Finding the strain along [100] under uniaxial stress that gives Al2Ga2AsN3 (Pm) a target volume per atom

For Al2Ga2AsN3 (Pm) we ask which strain along [100] under uniaxial stress gives a volume per atom of 13.51 Å³ within 0.01 Å³. The answer comes from a series of PBEsol calculations carried out in VASP. Our choice is restricted to -2, -1, 0, +1 and +2 %, because these are the only settings at which a run can be done.

Our first calculation is at +1 %. It gives 13.44 Å³. The current value is too low, and since stretching a crystal usually gives it more volume, we choose +2 % for the next run. It yields 13.51 Å³. This is close enough to 13.51 Å³, so the search is complete after two runs.